### Mean nearest-neighbour distance of Si2Bi2O (I4/mmm) as a function of pressure

For Si2Bi2O (I4/mmm), the pressure is varied until the mean nearest-neighbour distance is within 0.002 Å of 2.121 Å. All runs use PBE in Quantum ESPRESSO. The permitted settings are 0, 1, 2 and 3 GPa. No other values can be requested.

The first run, at 0 GPa, gives 2.136 Å. Value so far: too high. Physically, pressure usually brings the atoms closer together. The search therefore moves to 1 GPa, with the result 2.122 Å. This is within the tolerance, and the search ends.